Results of the formation energy search over crystals that contain platinum

Here is the search for a formation energy of -0.4101 eV/atom, within 0.0200 eV/atom, among 10 crystals that contain platinum. Each candidate was calculated in turn with PBEsol in GPAW. From calculations done before, the volume per atom of each candidate is as follows:

| candidate | structure | volume per atom (Å³) |
|---|---|---|
| Pd3Pt5Mo4 | C2 | 14.74 |
| PdPtIr2Si4 | Pm | 14.46 |
| Sc4Zn4Cd2PdPt | Cm | 17.33 |
| HfPtSi4 | Amm2 | 15.09 |
| RbKPtI6 | F-43m | 38.10 |
| LuPtSn2 | P4/mmm | 20.52 |
| TiPtN2 | R-3m | 10.27 |
| PtIr3Ge4 | Pm | 15.56 |
| Na2PtH6 | Fm-3m | 10.45 |
| CoNiPt2 | I4/mmm | 12.94 |

For crystals that contain platinum, previous results suggest that the volume per atom and the formation energy mostly move in opposite directions. Candidates with a larger volume per atom should therefore have a lower formation energy, and I chose on that basis.

First up was RbKPtI6, with a result of -0.9777 eV/atom.

Too low, so I picked LuPtSn2, whose volume per atom of 20.52 Å³ is smaller. Its result was -0.6074 eV/atom.

Going by a straight line through the last two results, a volume per atom of about 11.15 Å³ should hit the target. That made Na2PtH6, with 10.45 Å³, the next choice, and it gave -0.4002 eV/atom.

This one fits, and the search ended after three runs.